I sought the strain along [010] under uniaxial stress at which the minimum direct gap of Si2GeN4 (P1) reaches 3.66 eV within 0.01 eV, using PBEsol calculations in the unnamed code. Calculations can be carried out only at the following settings: -0.5, 0, +0.5 and +1 %.

The initial calculation at 0 % resulted in 3.72 eV. The result is too high, but one point cannot show the direction of change, so I added a run at +0.5 %. This gave 3.69 eV.

From a linear estimate through the last two points, the target should lie at roughly +1.00 %. I chose +1 % as the nearest available setting, which gave 3.66 eV. The result agrees with the target within the tolerance, and the search was complete after three runs.